To find the biaxial strain in the (001) plane that gives Si2SnO6 (C222) an in-plane stress of -1.427 GPa (within 0.200 GPa), I ran LAMMPS 22 Jul 2025 with rigid-ion Morse at several settings. Keep in mind that the settings are limited to -1.6, -0.8, +0.8 and +1.6 %.

The first run, at -0.8 %, gave -0.771 GPa. The value so far is too high. We know that more stretching needs more tensile stress. So I tried -1.6 % next. It gives -1.562 GPa. This lies within the tolerance of the target. The search took two runs.